The aim was a mean nearest-neighbour distance of 2.0596 Å for AlGa3P2N2 (P3m1), within 0.0008 Å, by varying the biaxial strain in the (0001) plane. Calculations used PBEsol in the unnamed code. Only 0, +0.8, +1.6 and +2.4 % are available as settings for the runs.

We started at 0 %. This gives 2.0487 Å. It is known that stretching a crystal usually moves its atoms apart. The result so far was too low, so the next setting was +1.6 %. This gave 2.0596 Å. This meets the target within the tolerance. The search required two runs.